# Which of the crystals of space group P4/mmm that contain oxygen has the wanted density

The task is to find, among 12 crystals of space group P4/mmm that contain oxygen, one whose density is 3.545 g/cm³ within 0.200 g/cm³. The density comes from PBE calculations in VASP, run for one candidate at a time.

Every candidate has a known mean atomic mass, shown in the following table.

```
candidate  mean atomic mass (u)
CaHfO                        78
HO                            9
Sr5AlO2                      62
CdBiO4                       64
Cd4TeO3                      78
Al5O3                        23
Mg4FeO3                      25
Hg2O                        139
Zn4SeO3                      49
Mg2BeSeO2                    28
Ca2SeO                       44
LaHfO                       111
```

Earlier results for crystals of space group P4/mmm that contain oxygen show that those with a higher mean atomic mass mostly have a higher density. That guides the choice of the next candidate.

For Sr5AlO2, the first candidate, the result is 3.771 g/cm³. To bring the value down, the next candidate has a lower mean atomic mass: Ca2SeO (44 u). The result is 3.442 g/cm³. That is within the tolerance, so this crystal is the one being looked for.